Biaxial strain in the (010) plane as a control parameter for the volume per atom of GeF2 (Pnma)

This protocol describes a search for the biaxial strain in the (010) plane at which the volume per atom of GeF2 (Pnma) equals 15.98 Å³ within 0.06 Å³. All runs use PBE+D3(BJ) in VASP. No settings other than -1.5, 0, +1.5 and +3 % can be used for a run.

We begin with 0 %, which yields 16.37 Å³.

Known from physics: stretching a crystal usually gives it more volume. With the current value too high, the search moves to -1.5 % and obtains 15.99 Å³.

This lies within the tolerance around the target of 15.98 Å³, so the search ends after two runs.